Question: which of these 14 films with (010) faces that contain sulfur reaches a surface energy of 0.172 J/m², within 0.030 J/m²? We answer it with PET-MAD-S 1.6 in UPET 0.3.1, one candidate per run.

For each candidate, the mean nearest-neighbour distance is known from earlier work. Here are the values.

| candidate | crystal structure | film | mean nearest-neighbour distance (Å) |
|---|---|---|---|
| Cu2SiSeS2(010) | Imm2 | 16.5 Å | 2.19 |
| AlAgSeS(010) | Cc | 4.2 Å | 2.33 |
| PdSnS(010) | Pca2_1 | 12.2 Å | 2.46 |
| CuAgS(010) | Cmcm | 10.1 Å | 2.27 |
| CdBiS2Br(010) | C2/m | 4.0 Å | 2.58 |
| GeSnTeS(010) | Cm | 4.2 Å | 2.51 |
| AlGaS3(010) | Cc | 12.8 Å | 2.23 |
| TiVS2(010) | Pmc2_1 | 17.4 Å | 2.35 |
| Cd2HgTe2S(010) | Imm2 | 6.7 Å | 2.67 |
| Pt2TeSe2S(010) | Cm | 5.7 Å | 2.41 |
| Cs2HfS3(010) | P2_1/m | 7.7 Å | 2.71 |
| Pb5Se2S3(010) | Immm | 12.2 Å | 2.76 |
| Cd3TeSeS(010) | Cm | 6.5 Å | 2.57 |
| La2S2O(010) | Pnma | 4.1 Å | 2.49 |

Which candidate comes next? For films with (010) faces that contain sulfur, earlier results help. A larger mean nearest-neighbour distance there mostly means a lower surface energy. The search begins with GeSnTeS(010), which gives 0.241 J/m². The result is too high, so we go to a larger mean nearest-neighbour distance. The next candidate is Cd3TeSeS(010) (mean nearest-neighbour distance 2.57 Å). We get 0.376 J/m². The result for Cd3TeSeS(010) moved away from the target. This goes against the rule of thumb. So the mean nearest-neighbour distance is not all that counts. We continue the search. Since the value is too high, we try Cd2HgTe2S(010), which has a larger mean nearest-neighbour distance (2.67 Å). Result: 0.295 J/m². The result is too high. Next comes a crystal with a larger mean nearest-neighbour distance. We take Cs2HfS3(010) (2.71 Å) and get 0.181 J/m². This matches the target of 0.172 J/m². The search ends here.